Calculations with SCAN in VASP are used to find the strain along [001] under uniaxial stress at which the minimum direct gap of ZrTi3O8 (P2) equals 3.155 eV within 0.009 eV. The calculations start from structures already relaxed with r2SCAN. Only the settings -1.6, -0.8, 0, +0.8 and +1.6 % are available for calculation, and no values in between can be run.

First, -0.8 %: the run gives 3.247 eV. That lies above the target. To find the direction, a second run is made at +0.8 %, and it gives 3.159 eV. Since the result is within the tolerance, the search ends.